## Searching crystals that contain oxygen for a given density

To find which of 16 crystals that contain oxygen reaches a density of 6.2 g/cm³ (within 0.2 g/cm³), I calculated candidates one after the other using revPBE in SIESTA 5.4.2. The table gives the mean atomic mass, known beforehand, for each candidate.

| candidate | structure | mean atomic mass (u) |
|---|---|---|
| In2SiGeO7 | C2/m | 40.2 |
| ZnSiO3 | C2/m | 28.3 |
| Ba2TiPbO6 | P4/mmm | 62.6 |
| Ta3WO8 | Cmmm | 71.2 |
| BaSrRu2O6 | Imm2 | 52.3 |
| WMoO6 | Amm2 | 47.0 |
| Sr2ZrNbO6 | P4/mmm | 45.5 |
| HfCdSi2O7 | C2 | 41.7 |
| Ca2ZrSnO6 | P4/mmm | 38.6 |
| HfPbO3 | cubic perovskite | 86.7 |
| Si2SnO6 | C222 | 30.1 |
| SrCaTi2O6 | P4/mmm | 31.9 |
| In2O3 | R-3c | 55.5 |
| ZrHfO4 | P-4m2 | 55.6 |
| TiSi3O8 | P2/m | 21.7 |
| BaSrTi2O6 | Pmm2 | 41.7 |

Among crystals that contain oxygen, a higher mean atomic mass has mostly gone with a higher density in earlier results. That steered which candidate I picked next.

Starting with Ca2ZrSnO6, I got a density of 4.5 g/cm³.

To bring the value up, I chose ZrHfO4, with a higher mean atomic mass of 55.6 u, and it gave 7.9 g/cm³.

A straight line through the last two results puts the target at a mean atomic mass of about 47.1 u. Of the candidates left, WMoO6 comes nearest (47.0 u), and it gave 5.3 g/cm³.

A linear estimate from the last two results gives a mean atomic mass of about 50.0 u. The nearest candidate still left was BaSrRu2O6 (52.3 u), which gave 6.6 g/cm³.

Unfortunately, the search ended without finding it. What the results and the search rule point to is a mean atomic mass between 47.0 u and 52.3 u, and there is no untested candidate left in that range. The closest value was that of BaSrRu2O6, at 6.6 g/cm³.